At which share of F replaced by H does the lattice parameter a of SrF2 (fluorite) come to 5.811 Å, within 0.002 Å? We find out with r2SCAN in VASP. Only a fixed set of settings is available: 0, 37.5, 50, 87.5 and 100 %.

The first run, at 87.5 %, gives 5.847 Å. The value is too high. One run does not show which way to go, so we try 100 %. It gives 5.860 Å. The linear estimate from the last two runs is about 53 %. The nearest setting we can use is 50 %. The result is 5.816 Å. We are closer but not there. So we continue to 0 % and get 5.797 Å. We draw a straight line through the last two results. It hits the target near 37 %. We run at 37.5 %, the closest setting, and get 5.811 Å. We are within the tolerance now, and the search stops after five runs.